**Worked example: the share of Zr replaced by Hf at which ZrO2 (P2_1/c) reaches a given density**

For ZrO2 (P2_1/c) we seek the share of Zr replaced by Hf that brings its density to 10.25 g/cm³, allowing a tolerance of 0.20 g/cm³. The calculations are run with PBEsol in VASP. The settings at which a run can be made are 0, 25, 50, 75 and 100 %, and none besides.

The opening run is made at 50 %, and it returns 8.06 g/cm³. We are below the target, but with only one point we cannot say which way to move. A run at 0 % gives 5.86 g/cm³. A straight line through the last two runs reaches the target at about 100 %. The nearest available setting is 100 %, which gives 10.32 g/cm³. This is within the tolerance, so the search stops here.